For B6PN5 (Cm), the task is to find the biaxial strain in the (010) plane at which the band gap comes to 1.48 eV, give or take 0.02 eV. The runs were done with AM05 in SIESTA 5.4.2. For the crystal structures, a relaxation with another method, r2SCAN, was done first. Since the calculations can only be done at -2, -1, 0, +1 and +2 %, the question really comes down to which of these settings gets closest.

I started at 0 %, which gives 1.27 eV. That is too low, and one run alone does not tell which way to go, so the second run is at +1 %. It gives 1.18 eV. The last two points, joined by a straight line, hit the target at about −2.3 %. The nearest setting to that is −2 %, which comes out at 1.49 eV. This result is within the tolerance, which ends the search.

Below are all the runs described above, listed in the order I made them.

| strain (%) | band gap (eV) |
|---|---|
| 0 | 1.27 |
| 1 | 1.18 |
| −2 | 1.49 |